We now ask which of 9 crystals that contain indium has a mean nearest-neighbour distance of 2.64 Å, within 0.02 Å, calculating the mean nearest-neighbour distance for one candidate at a time with MACE-MPA-0+D3(BJ) in MACE.

As a guide, the following table gives the known mean atomic mass of each candidate.

| candidate | mean atomic mass (u) |
|---|---|
| InAs (wurtzite) | 94.9 |
| Ti2InAgO6 (I-42m) | 41.4 |
| In3Sb3SeS8 (Cm) | 69.7 |
| Ga3In9TeSe9S2 (P31m) | 89.4 |
| ScAl2InN4 (P4mm) | 33.7 |
| Zn2Al2GaInO8 (C2/m) | 35.5 |
| Al3Ga2InAs6 (Cm) | 65.4 |
| In4Se3S (Cm) | 91.0 |
| K2InAgF6 (Fm-3m) | 41.5 |

Within crystals that contain indium, earlier results show that a larger mean nearest-neighbour distance is mostly found together with a higher mean atomic mass, and we let this guide the choice.

Beginning with Ga3In9TeSe9S2, we find a mean nearest-neighbour distance of 2.60 Å.

As the last result is too low, we pick In4Se3S, whose mean atomic mass of 91.0 u is higher, and find 2.61 Å.

Since the value is too low, the search turns to a higher mean atomic mass, choosing InAs (94.9 u). It gives 2.65 Å.

Since this is within the tolerance of the target, this crystal is the one we were looking for.